A search was undertaken among 11 crystals of space group R3m for a bulk modulus of 92.8 GPa, within 8.0 GPa. Candidates are treated individually, with PBEsol in the unnamed code. Earlier calculations provide the mean nearest-neighbour distance for every candidate, as set out in the following table.

```
candidate	mean nearest-neighbour distance (Å)
Sc2GaIn2N5	2.23
Si3Ge	2.36
Sn4TeSeS6	2.62
AlGa3InSb5	2.66
Zn2TeSe	2.49
CdPbTeSe	2.95
TaWC	2.13
Ti2GaN	2.23
Y2ScAlN4	2.27
Al3InSb3As	2.59
TiVMoC2	2.07
```

Within crystals of space group R3m, earlier results suggest that the bulk modulus is mostly lower where the mean nearest-neighbour distance is larger. The candidates are chosen with this in mind. The first candidate is AlGa3InSb5, whose bulk modulus comes out as 49.5 GPa. Because the result is too low, a candidate with a smaller mean nearest-neighbour distance followed, namely Zn2TeSe with 2.49 Å. The calculated value is 56.2 GPa. Since the value falls short of the target, the next candidate was chosen with a smaller mean nearest-neighbour distance. This is Si3Ge, at 2.36 Å, and the result was 87.7 GPa. The result matches the target of 92.8 GPa, so this is the crystal that was looked for.